This search looked for the strain along [111] under uniaxial stress that gave MnCoRhGe (F-43m) a density of 9.309 g/cm³, within 0.008 g/cm³. The density was calculated with PET-OMat-S, using UPET. Calculations could be done only for the settings -2, -1, 0, +1 and +2 %, and no values between or beyond these were available.

I started at 0 %, which gave 9.223 g/cm³. At this point the value was too low. From physics, stretching a crystal usually lowers its density. Following this, -1 % was run next and gave 9.266 g/cm³. A linear estimate from the last two runs put the target at about -2.0 %. The closest setting available was -2 %, and the run there gave 9.308 g/cm³. As this was close enough to 9.309 g/cm³, the search was finished.